## Search among crystals that contain calcium for a target effective electron mass

This section describes a search among 10 crystals that contain calcium for an effective electron mass of 0.320 mₑ, with a tolerance of 0.030 mₑ. Calculations are performed with PBEsol+D3(BJ) in GPAW, one candidate at a time. Prior to these calculations, all structures were relaxed with PBEsol. Below, each candidate is listed with its band gap from earlier calculations.

| candidate | structure | band gap (eV) |
|---|---|---|
| BaCaPI | Pmm2 | 0.498 |
| BaCaH4 | Pmn2_1 | 2.112 |
| CaH2 | Pnma | 2.801 |
| CaTeO4 | I4_1/a | 2.058 |
| CaSeO4 | I4_1/a | 3.448 |
| SrCaH4 | Pmn2_1 | 2.719 |
| Ca2PI | R-3m | 1.484 |
| CaMg2BiAs | P3m1 | 0.466 |
| CaBeSeS | P3m1 | 1.507 |
| CaSO4 | I4_1/a | 6.090 |

In earlier results for crystals that contain calcium, the effective electron mass is mostly larger when the band gap is larger. The selection of candidates is based on this. A first calculation is made for CaH2, yielding 0.710 mₑ. This result is above the target, so a crystal with a smaller band gap is taken next: Ca2PI, whose band gap is 1.484 eV. It gives 0.433 mₑ. A linear estimate from the last two results places the target near a band gap of 0.947 eV. The closest remaining candidate is BaCaPI, at 0.498 eV, which yields 0.354 mₑ. A smaller band gap is sought in the next candidate because the last result lies above the target. This leads to CaMg2BiAs, with 0.466 eV, which gives 0.074 mₑ. The search was concluded without a match after four runs. Based on the results obtained and the rule used to guide the search, the sought crystal is expected to have a band gap between 0.466 eV and 0.498 eV, but none of the untried candidates falls within this range. The closest result was obtained for BaCaPI, with 0.354 mₑ.